At which biaxial strain in the (001) plane does HgI (I4/mmm) attain a mean nearest-neighbour distance of 2.729 Å, within a tolerance of 0.001 Å? Calculations with rev-vdW-DF2 in Quantum ESPRESSO are used to answer this. The set of admissible settings is restricted to -3, -2, -1 and 0 %.

The search begins at 0 %, where the result is 2.722 Å.

At the extreme setting used first, the computed value is too low. The remaining settings lie on a single side, and -1 % is taken next. It gives 2.729 Å.

This result is within the tolerance, and the search ends after two runs.